**Finding the pressure that gives CoSi2 (fluorite) the lattice parameter a I want**

The aim is to locate the pressure for which the lattice parameter a of CoSi2 (fluorite) comes to 5.31 Å within 0.01 Å, using vdW-DF-cx in SIESTA 5.4.2. The calculations can only be done at 0, 5, 10, 15 and 20 GPa, not at values in between.

The first run, at 0 GPa, gives 5.36 Å. The value so far is too high, and since pressure usually shortens the lattice parameters, the next setting to try is 5 GPa, which gives 5.31 Å. That is within the tolerance of the target, so the search stops here.